Calculations with PBEsol in SIESTA 5.4.2 are used to find the biaxial strain in the (111) plane at which Sn (diamond) has a mean nearest-neighbour distance of 2.830 Å, to within 0.001 Å. Calculations are available for -1, 0, +1 and +2 % only.

At 0 %, the first run yields 2.845 Å. It is known that stretching a crystal usually moves its atoms apart. As the current value is too high, -1 % is run next and gives 2.830 Å. With this, the tolerance is satisfied. In total, two runs were made.